This section looks for the share of Ge replaced by Hf that brings the lattice parameter c of Si3Ge3N8 (Imm2) to 8.8084 Å within 0.0400 Å. Each run is a PBEsol calculation in Quantum ESPRESSO 7.5. You can pick from 0, 33.3, 66.7 and 100 %, and no other settings are possible for the runs.

We start at 33.3 % and get 8.1549 Å. We are below the target and do not yet know which way to go, so we also run at 100 %. That gives 8.8250 Å. That falls within the tolerance, so the search is finished.